# Finding the biaxial strain in the (110) plane that gives Sr2TiO4 (I4/mmm) a chosen mean nearest-neighbour distance

Which biaxial strain in the (110) plane yields a mean nearest-neighbour distance of 2.1557 Å (within 0.0030 Å) for Sr2TiO4 (I4/mmm)? We answer with PET-OMat-S calculations in UPET 0.3.1. The set of possible settings consists of -2, -1, 0, +1 and +2 % and nothing in between.

The first run, at 0 %, gives 2.1260 Å. The current result is too low. We use the fact that stretching a crystal usually moves its atoms apart and choose +2 % as the next setting. This run gives 2.1560 Å. This meets the target: at +2 %, the value is 2.1560 Å, close enough to 2.1557 Å after two runs.